Matching a target volume per atom among crystals that contain lead

This search looked for a crystal among 12 crystals that contain lead whose volume per atom came to 6.5 Å³ within 0.8 Å³, calculating each candidate in turn with PBE in the unnamed code. The mean atomic mass was already known for every candidate, as listed below.

| candidate | structure | mean atomic mass (u) |
|---|---|---|
| PbSe3 | Cu3Au type | 111.03 |
| Zn2Pb | P-3m1 | 112.65 |
| HfPb2 | I4/mmm | 197.63 |
| SnPb5S6 | P4/mmm | 112.26 |
| Pb3Se | P6/mmm | 175.14 |
| PbF2 | R3m | 81.73 |
| Sn2PbS3 | Cmcm | 90.13 |
| PbH6 | Im-3m | 30.46 |
| PbF2 | I4/mmm | 81.73 |
| PbS2 | rutile | 90.44 |
| CsPbCl3 | cubic perovskite | 89.29 |
| CaPb2 | R-3m | 151.49 |

Since earlier results for crystals that contain lead had mostly paired a higher mean atomic mass with a larger volume per atom, this relation was used to pick the next candidate.

1. The first candidate, PbS2, gave a volume per atom of 27.6 Å³.
2. This was too high, so a crystal with a lower mean atomic mass came next: PbH6, with 30.46 u. It gave 7.0 Å³.

This was the crystal that had been looked for, and the search ended.